**Crystals of space group R3 with a specified formation energy**

Target: formation energy = -1.6977 eV/atom ± 0.0800 eV/atom. Candidates: 10 crystals of space group R3. Method: PBE in GPAW 26.7.0, one candidate per run.

The mean nearest-neighbour distance of each candidate is known from earlier calculations and is listed below.

```
candidate   mean nearest-neighbour distance (Å)
AlGaIn2S6                                2.4738
ZnCdSi2O6                                1.8590
ZnCdGe2O6                                1.9528
MgGeSn2O6                                2.0887
SrMnFeSbO6                               2.0348
TaWMoP3                                  2.4826
MgTi2CdO6                                1.9228
Mg2HfGeO6                                1.9810
TaMnMoP3                                 2.4190
AlIn6Sb7                                 2.8005
```

In earlier results for crystals of space group R3, the formation energy mostly rises with the mean nearest-neighbour distance: a larger mean nearest-neighbour distance goes with a higher formation energy. The candidates are chosen accordingly.

Calculation begins with TaMnMoP3, which gives -0.5939 eV/atom. The value is above the target, which calls for a smaller mean nearest-neighbour distance. SrMnFeSbO6, at 2.0348 Å, gives -1.6925 eV/atom. The tolerance is met, and this crystal is the one looked for. The search took two runs.